Which biaxial strain in the (0001) plane gives CdPtF6 (R-3) a density of 6.17 g/cm³, within 0.02 g/cm³? We find out by calculation with PBEsol in GPAW 26.7.0. Runs are available only at -2.4, -1.2, 0, +1.2 and +2.4 %.

We begin at 0 %. The result is 6.35 g/cm³. At this point the value is too high. A known fact helps here: stretching a crystal usually lowers its density. It points the search toward +2.4 %. The value for +2.4 % is 6.18 g/cm³. The target was 6.17 g/cm³. This result lies within the tolerance, so we stop after two runs.